### Matching a specified density among crystals of space group C222

Objective: identify which of 12 crystals of space group C222 has a density of 2.32 g/cm³, within 0.30 g/cm³. The density is calculated for one candidate at a time with MACE-MPA-0 in MACE 0.3.16. Candidates and their known mean atomic mass:

```
candidate   mean atomic mass (u)
AlGa2P3                       43
Si3Sn9O16                     50
Zr2WMoSi8                     57
AlSi2O6                       20
TiAl8Pt3                      71
CoAuSn8                      121
Ti2TaCo6                      70
Al8Cu2PtRu                    53
HfNb2O6                       51
Nb2MoSi6                      50
W2MoSi6                       70
Ti2NbO6                       32
```

Among crystals of space group C222, a higher mean atomic mass has mostly gone with a higher density in earlier results. The next candidate is chosen on this basis. For Al8Cu2PtRu, the first crystal calculated, the density comes out as 5.73 g/cm³. To lower the result, AlSi2O6 is chosen, whose mean atomic mass is lower (20 u). Its value is 2.17 g/cm³. This is the crystal that was looked for. No further candidates are examined.